## Selection by ionisation energy from films that contain scandium

Which of 8 films that contain scandium has an ionisation energy of 4.096 eV, within 0.060 eV? Ionisation energy is calculated for one candidate at a time with RPBE in GPAW 26.7.0. All structures had been relaxed beforehand using PBEsol. For each candidate, the band gap from earlier calculations is listed below.

```
candidate            crystal structure                    film  band gap (eV)
ScAlN2(001)                   I4_1/amd                   8.4 Å            1.4
ScAgS2(11-20)                      R3m                   7.4 Å            1.7
Sc2GaN3(10-10)                   P-3m1                  10.8 Å            1.1
Sc2Al5Ga3N10(11-20)                  –  8 Å, Sc at the surface            2.3
ScInN2(11-20)                        –  7 Å, Sc at the surface            1.4
ScGaIn2N4(11-20)                     –  7 Å, Ga at the surface            1.5
YScIn2N4(11-20)                      –   7 Å, Y at the surface            1.3
ScAlIn2N4(11-20)                     –  7 Å, Al at the surface            1.5
```

The choice of the next candidate follows a trend seen in earlier results for films that contain scandium: a larger band gap mostly comes with a higher ionisation energy.

ScAlIn2N4(11-20) is calculated first. Result: 5.426 eV. Above target. A candidate with a smaller band gap is taken: Sc2GaN3(10-10), band gap = 1.1 eV, giving 4.147 eV. Search complete: this crystal meets 4.096 eV.